The question is which biaxial strain in the (0001) plane brings the density of GaInSb2 (R3m) to 5.457 g/cm³, within 0.010 g/cm³. It is answered by PET-OMat-S calculations carried out with UPET. Runs are available at -1.5, -0.75, 0, +0.75 and +1.5 % and at no intermediate or further settings.

The first calculation is done at 0 % and gives 5.334 g/cm³. It is known that stretching a crystal usually lowers its density. With the current value too low, this points to -1.5 % as the next setting. The run gave 5.453 g/cm³. Since this is close enough to 5.457 g/cm³, the search is complete.